Dependence of the density of FeRu (P4/mmm) on strain along [100] under uniaxial stress

At what strain along [100] under uniaxial stress does FeRu (P4/mmm) have a density of 10.607 g/cm³, within 0.005 g/cm³? Calculations with SevenNet-l3i5 in SevenNet 0.13.0 answer this. Calculations are available only at the following settings: -1, -0.5, 0, +0.5 and +1 %.

Starting at 0 % yields 10.616 g/cm³. So far the result is too high, and stretching a crystal usually lowers its density. The search therefore moves to +0.5 %, which gives 10.593 g/cm³. The target of 10.607 g/cm³ lies between the results for the neighbouring settings 0 % and +0.5 %, but neither result is within the tolerance. The closest is 0 %, with 10.616 g/cm³. A straight line between the two results reaches the target at about +0.20 %.